The effective hole mass of crystals that contain chlorine and how to select by it

The task is to pick from 15 crystals that contain chlorine the one whose effective hole mass comes within 0.080 mₑ of 1.239 mₑ. Calculations with r2SCAN in VASP are run for one candidate at a time. The calculations were done on structures relaxed beforehand with a separate method, PBEsol. The table below lists, for each candidate, the band gap obtained in earlier calculations.

| candidate | band gap (eV) |
|---|---|
| KInBrCl (P4mm) | 2.965 |
| LiInTl2Cl6 (P4/mmm) | 2.129 |
| CsAuI2Cl (I4/mmm) | 0.492 |
| Rb2LiBiCl6 (P4/mmm) | 1.879 |
| NaAgCl2 (P4/mmm) | 1.884 |
| Rb4HCl3 (P4/mmm) | 3.767 |
| LiTl2BiCl6 (P4/mmm) | 1.908 |
| CuAgCl2 (R-3m) | 0.574 |
| K2LiBiCl6 (P4/mmm) | 1.885 |
| Ba2BiSbCl2O4 (Amm2) | 3.456 |
| Cs2Pb2I3Cl3 (P-4m2) | 1.883 |
| CaH2CS3Cl (C2/m) | 0.621 |
| RbInBrCl (P4mm) | 2.984 |
| Cs2Sn2I3Cl3 (P-4m2) | 0.434 |
| Cs2Ge2I3Cl3 (P-4m2) | 0.509 |

The search is guided by a trend seen in earlier results for crystals that contain chlorine. In these, the ones with a larger band gap mostly have a larger effective hole mass as well. First we calculate LiTl2BiCl6 and obtain an effective hole mass of 0.211 mₑ. This is too low, so we turn to a crystal with a larger band gap: Ba2BiSbCl2O4, whose band gap is 3.456 eV. It gives 3.087 mₑ. A straight line through the last two results puts the target at a band gap of about 2.461 eV. Of the candidates left, LiInTl2Cl6 comes nearest with 2.129 eV, and it gives 1.173 mₑ. The result meets the condition, so this is the crystal sought, found after three runs.